Search over pressure for a target volume per atom in FeCo (CsCl type)

Using PBEsol in GPAW 26.7.0, the pressure is varied until the volume per atom of FeCo (CsCl type) lies within 0.03 Å³ of 10.58 Å³. Only the settings 0, 3, 6 and 12 GPa were available for the runs.

A first run is made at 0 GPa and gives 11.09 Å³. The value so far is too high. Since pressure lowers the volume per atom, the next setting is 6 GPa, which gives 10.80 Å³. Linear estimation from the last two runs gives about 10.6 GPa. At 12 GPa, the closest setting available, the result is 10.56 Å³. That result lies close enough to 10.58 Å³, so no further run is needed.

The table that follows gives every run in the sequence in which it was carried out.

| pressure (GPa) | volume per atom (Å³) |
|---|---|
| 0 | 11.09 |
| 6 | 10.80 |
| 12 | 10.56 |